At which biaxial strain in the (10-10) plane does the in-plane stress of ZnGeO3 (R-3) reach −3.0 GPa, within 0.3 GPa? Calculations with PBE in GPAW answer this question. For this search, the permitted settings are -1, -0.5, +0.5 and +1 % and no others.

A first run at +0.5 % results in 1.2 GPa.

It is known that more stretching needs more tensile stress. As the current value is too high, the next setting is −1 %, and it gives −2.9 GPa.

That is close enough to −3.0 GPa, so the search stops after two runs.